The density of Co3Ag3Sn2 (Pmm2) should come to 9.389 g/cm³, within 0.020 g/cm³. I search over the biaxial strain in the (100) plane, with PET-OMat-S in UPET. Runs are possible at -2, -1, 0, +1 and +2 % only.

I begin with +1 % and get 9.293 g/cm³.

I need to correct a value that is too low. Given that stretching a crystal usually lowers its density, the setting to try is -1 %. It yields 9.473 g/cm³.

A straight line through the last two runs reaches the target at about -0.1 %. The nearest setting available is 0 %, which gives 9.383 g/cm³.

That meets the target of 9.389 g/cm³, and I end the search.

Below are all runs, in the order in which I ran them.

```
strain (%),density (g/cm³)
1,9.293
-1,9.473
0,9.383
```